Which biaxial strain in the (001) plane puts the volume per atom of Li2S (antifluorite) where I want it

I am searching for the biaxial strain in the (001) plane that brings the volume per atom of Li2S (antifluorite) to 15.34 Å³, within 0.05 Å³. Each run is an MS2 calculation in GPAW 26.7.0. Runs are possible at -2, -1, 0, +1 and +2 % and at no other setting.

The first run, at +2 %, gives 15.65 Å³.

Result is too high. From physics, stretching a crystal usually gives it more volume. Next I ran +1 %, and it gave 15.42 Å³.

Still short of the target after a step the right way. I tried -1 %, further on: 14.97 Å³.

Target bracketed by -1 % and +1 %. Next run at 0 %, in between: 15.19 Å³.

I found no setting that works. Between the adjacent settings 0 % and +1 % the result passes through 15.34 Å³, but neither run is within tolerance. The nearer one is +1 % at 15.42 Å³. Drawing a straight line between the two results, I would expect the target at roughly +0.7 %.